For ZrPtS4 (P2/m), we look for the strain along [010] under uniaxial stress that gives a volume per atom of 19.654 Å³ within 0.020 Å³. The volume per atom is calculated with PET-OMat-S+D3(BJ), using UPET. Only the following settings can be used in a run: -4.5, -3, -1.5 and 0 %.

We start at 0 %. The result is 19.909 Å³. The next run uses -1.5 % and gives 19.799 Å³. This choice follows from two facts: the value so far is too high, and stretching a crystal usually gives it more volume.

A straight line through the last two runs reaches the target at about -3.5 %. The nearest available setting is -3 %, and it gives 19.664 Å³. No further runs are needed, because this value is within the tolerance. In total, the search took three runs.